To find the biaxial strain in the (100) plane that brings the volume per atom of SiO2 (Pccn) to 13.948 Å³, within a tolerance of 0.020 Å³, a sequence of PBEsol calculations was run with GPAW 26.7.0. It should be kept in mind that the available settings are limited to 0, +1, +2 and +3 %.

The first run, at +3 %, gives 14.388 Å³. The result so far was too high, and since stretching a crystal usually gives it more volume, the next run used +1 %, which gave 14.102 Å³. Linear estimation from the two most recent results places the target near -0.1 %. The closest setting on offer is 0 %, where the result is 13.958 Å³. This value is within the tolerance of the target, so no further runs were needed, and the search was complete after three runs.